Search among crystals of space group I4mm for a target formation energy

This report tracks a search among 10 crystals of space group I4mm for a formation energy of −1.56 eV/atom within 0.06 eV/atom, using PET-MAD-S 1.6 in UPET, one candidate per run.

The table lists the mean nearest-neighbour distance of each candidate as obtained in earlier calculations.

```
candidate   mean nearest-neighbour distance (Å)
HfTiNbN3                                  2.145
SrPd2AsP                                  2.594
AlGaInSb3                                 2.738
YSc2In2N5                                 2.261
Sc3AlInN5                                 2.128
Cs2PtClF5                                 2.277
Li5Sn7                                    2.802
Ir5Sn7                                    2.656
Pb5TeSe2S2                                2.953
LaAl3Pd                                   2.634
```

Earlier results for crystals of space group I4mm show that those with a larger mean nearest-neighbour distance mostly have a higher formation energy. This guides the choice.

1. We start with YSc2In2N5. Its formation energy comes out as −1.23 eV/atom.
2. Above target. The next candidate, Sc3AlInN5, has a smaller mean nearest-neighbour distance of 2.128 Å and gives −1.53 eV/atom.

This crystal is therefore the one looked for. Search complete after two runs.